Which biaxial strain in the (001) plane gives CaF2 (fluorite) a volume per atom of 13.526 Å³, within 0.030 Å³? Calculations with WC in SIESTA 5.4.2 settle this. We can run the calculations only at -1, 0, +1 and +2 %.

Our first run uses 0 % and returns 13.350 Å³. With the value too low, we turn to +1 %, because stretching a crystal usually gives it more volume. This run gives 13.541 Å³. With this result inside the tolerance, the search is complete. Exactly 13.526 Å³ would come at about +0.92 %, by interpolation between the runs.